### Identifying a crystal with the target volume per atom among crystals of space group Pm-3m

The aim is to find, among 14 crystals of space group Pm-3m, a crystal whose volume per atom is within 0.7 Å³ of 10.2 Å³. Each candidate is calculated in turn with MACE-MPA-0 in MACE.

The known mean atomic mass of the candidates is as follows:

```
candidate    mean atomic mass (u)
VFe3N                       46.50
CaZr8Pb7O24                 65.11
NiRu3Si8                    48.88
Zn8Ag3Au5                  114.47
Nb15In                      94.28
Ba7CaZr8O24                 52.88
LiNi3C                      39.01
La3ScN                      95.14
Yb3SnO                     130.77
Li3TlTe3                    86.86
Yb4SO3                      96.53
Sr7CaSn8O24                 49.68
Sc3InN                      52.74
Zn4Se3S                     66.31
```

The choice uses the trend found earlier for crystals of space group Pm-3m: a higher mean atomic mass mostly comes with a larger volume per atom.

We start with Yb3SnO, whose volume per atom comes out as 22.0 Å³. The value exceeds the target, so CaZr8Pb7O24, with a lower mean atomic mass of 65.11 u, comes next and gives 14.8 Å³. This is too high, so a crystal with a lower mean atomic mass follows: VFe3N (46.50 u), which gives 10.5 Å³. It is thus the crystal sought, identified after three runs.